For W2B (I4/mcm), the aim is to locate the thickness of a film with (101) faces at which the work function equals 4.351 eV within 0.020 eV. The runs below were done with PBE in GPAW 26.7.0. Calculations for this entry are available only at 3.6, 5.4, 7.3 and 9.1 Å.

A first calculation at 7.3 Å returns 4.298 eV.

The value lies below the target. With only one point it is unclear in which direction to move, so the next run is at 9.1 Å. It gives 4.348 eV.

This result lies within the tolerance, and the search ends.